**Finding a set volume per atom among crystals of space group Imma that contain oxygen**

This search covers 14 crystals of space group Imma that contain oxygen. The target volume per atom is 25.966 Å³, within 0.500 Å³. Candidates are calculated one after the other with r2SCAN in VASP 6.6.1.

The candidates, with their known mean atomic mass:

```
candidate  mean atomic mass (u)
LuAlO3                    49.99
V2AlO4                    27.55
LaAlO3                    42.78
BaZrTi2O7                 39.66
Al2CuO4                   25.93
ZnCdSiO4                  38.55
AlInO3                    37.96
Ca3GeO                    41.77
ScAlO3                    23.99
MgZnO2                    30.42
Zn2SnO4                   44.78
La2HfTiO7                 56.02
PbTiO3                    60.61
Sr3SiO                    61.39
```

Earlier data on crystals of space group Imma that contain oxygen: mean atomic mass and volume per atom mostly rise together. So a higher mean atomic mass points to a larger volume per atom. This guides the selection. The first candidate, Ca3GeO, gives 21.002 Å³. The last result is too low, so the search moves to a higher mean atomic mass. La2HfTiO7 (56.02 u) gives 13.489 Å³. This step went away from the target, although the rule of thumb said otherwise. So the mean atomic mass does not explain everything. La2HfTiO7 is set aside, and the search continues. With the value below the target, Sr3SiO is tried next for its higher mean atomic mass of 61.39 u. The result is 25.700 Å³. This crystal meets the target. The search is complete.